In this exercise, the volume per atom of 15 crystals that contain hafnium is calculated one at a time with PET-OMAD-S in UPET until one comes within 0.300 Å³ of 10.383 Å³. Below, the known mean atomic mass of each candidate is listed:

```
candidate	structure	mean atomic mass (u)
Zr2HfWSi4	Pm	82.14
HfPtSi	Pnma	133.89
HfNbV2N4	P-6m2	53.66
HfTi3AlN3	P-6m2	48.89
HfPdSiP	P4/nmm	85.99
HfVSiGe	Pmm2	82.54
HfO2	Pa-3	70.16
Zr2HfTi3N6	C2/m	49.05
HfTiB4	Pmmm	44.93
HfNb3O8	R-3m	48.77
Sr6HfO8	Fm-3m	55.48
BaSrHfTiO6	Pmmm	54.73
HfAu	P4/nmm	187.73
ZrHf2TiO8	C222	52.01
ZrHf3C4	Pm-3m	84.34
```

The choice is guided by earlier results for crystals that contain hafnium, where a larger volume per atom is mostly found together with a higher mean atomic mass.

1. We start with HfAu. Its volume per atom comes out as 18.826 Å³.
2. Too high. A lower mean atomic mass is needed, so Zr2HfWSi4 (82.14 u) is next, giving 16.195 Å³.
3. That is too high, so the next candidate should have a lower mean atomic mass: HfTiB4, with 44.93 u. It gives 9.114 Å³.
4. From a linear estimate based on the last two results, the target lies near a mean atomic mass of 51.60 u. We take ZrHf2TiO8 (52.01 u) and get 13.269 Å³.
5. With the value above the target, HfTi3AlN3 is chosen for its lower mean atomic mass of 48.89 u. It yields 11.702 Å³.
6. Since the result is too high, we pick a crystal with a lower mean atomic mass, namely HfNb3O8 (48.77 u), and get 10.204 Å³.

That is within the tolerance, so this crystal is the answer, found after six runs.